To find the pressure that gives CdCu2SiSe2S2 (Fmm2) a volume per atom of 21.05 Å³ within 0.03 Å³, I ran SevenNet-l3i5 calculations in SevenNet. The setup allows runs at 0, 0.5, 1 and 2 GPa and at no other settings.

Run one, at 2 GPa: 20.66 Å³.

The value so far is too low. Since pressure lowers the volume per atom, the next run was 0.5 GPa, which gave 21.12 Å³.

The target lies between the results at 0.5 GPa and 2 GPa, so the next run is at 1 GPa, between them. It gives 20.96 Å³.

Between the neighbouring settings 0.5 GPa and 1 GPa, the result crosses 21.05 Å³, but neither one is within the tolerance. So no available setting meets the target. The closest result is 21.12 Å³, from 0.5 GPa. Linear interpolation puts 21.05 Å³ at about 0.72 GPa.

Below is each run mentioned so far, in the sequence in which it was carried out.

| pressure (GPa) | volume per atom (Å³) |
|---|---|
| 2 | 20.66 |
| 0.5 | 21.12 |
| 1 | 20.96 |